## Determination of the biaxial strain in the (001) plane that yields a prescribed density in Hf2SiSnO8 (I-4m2)

At which biaxial strain in the (001) plane does the density of Hf2SiSnO8 (I-4m2) come to 7.12 g/cm³, within 0.01 g/cm³? This is determined below with PBEsol in GPAW 26.7.0. The settings considered here are restricted to 0, +1, +2 and +3 %.

An initial run is made at 0 % and results in 7.31 g/cm³. It is known that stretching a crystal usually lowers its density. With the current value too high, the calculation was therefore repeated at +2 %, which yielded 7.11 g/cm³. This lies within the tolerance, and the search was concluded after two runs. An exact value of 7.12 g/cm³ would correspond, by interpolation between the runs, to roughly +1.90 %.